For Al2GaInO6 (Cm), the biaxial strain in the (001) plane is sought at which the minimum direct gap equals 2.116 eV, with a tolerance of 0.010 eV. The values are obtained from calculations with PBE in Quantum ESPRESSO 7.5. The set of permitted settings comprises -1, 0, +1 and +2 % and nothing beyond these.

The first run, at 0 %, gives 2.196 eV. This value is too high, and a single run does not indicate in which direction to proceed. A second run is therefore made at -1 %, giving 2.266 eV. A straight line fitted to the last two values meets the target at approximately +1.1 %. The run at +1 %, the setting closest to this estimate, returns 2.119 eV. With this result the target of 2.116 eV is met within the tolerance, and the search is complete.